## A search over biaxial strain in the (0001) plane for a given volume per atom in VBO3 (R-3c)

For VBO3 (R-3c), we look for the biaxial strain in the (0001) plane that brings the volume per atom to 8.719 Å³, allowing a tolerance of 0.007 Å³. Each run is a calculation with PBEsol in SIESTA. The calculations are limited to a fixed set of settings, namely -1, -0.5, 0, +0.5 and +1 %, and no values in between are available.

Starting at 0 %, we find 8.758 Å³.

The value so far is too high. Since stretching a crystal usually gives it more volume, the next setting should lie on the side this indicates, and so we take −0.5 %, which gives 8.722 Å³. The result is close enough to the target of 8.719 Å³, and no further runs are needed.